The search covers 9 crystals of three elements, looking for a minimum direct gap of 2.01 eV give or take 0.05 eV. Each candidate is calculated in turn, with LDA in PySCF. Before these calculations, each structure was relaxed using PBEsol.

Each candidate's mean atomic mass is known beforehand. The values are as follows.

```
candidate  structure  mean atomic mass (u)
Zr3HfO8        P-4m2                  48.3
B2PN            P3m1                  16.7
VCu3Te4        P-43m                  94.0
YNbO4          P-4m2                  41.0
Al2SbAs          R3m                  62.7
Zn2TeSe        P-4m2                  84.3
LaNbO4         P-4m2                  49.3
HfSn3O8         Pmmm                  55.2
ScNbO4         P-4m2                  33.6
```

For crystals of three elements, earlier results link a higher mean atomic mass with a smaller minimum direct gap in most cases. That trend steers the choice of candidate. Starting with HfSn3O8, the result is 0.81 eV. Below the target, so the search moves to a lower mean atomic mass. ScNbO4, with 33.6 u, gives 2.08 eV. Joining the last two points with a straight line gives a mean atomic mass near 34.8 u. YNbO4, with 41.0 u, is nearest among the rest and gives 2.04 eV. Having found the crystal that meets the target, the search stops after three runs.